**Finding the shear strain between [1-100] and [0001] that gives Y2Sc2Al3N7 (R-3m) the mean nearest-neighbour distance we want**

For Y2Sc2Al3N7 (R-3m), we look for the shear strain between [1-100] and [0001] that brings the mean nearest-neighbour distance to 2.159 Å, within 0.001 Å. Each run uses PET-MAD-S 1.6 in UPET. The runs are limited to 0, +1.8, +3.6 and +5.4 %, and nothing in between.

We begin with 0 %, which gives 2.189 Å.
Starting at an end of the range, we get a value that is too high. That leaves one direction to search in. +1.8 % comes next and gives 2.180 Å.
A straight line through the last two runs hits the target at about +6.0 %. The nearest setting we can use is +5.4 %, and it gives 2.160 Å.
That is within the tolerance, so we stop here after three runs.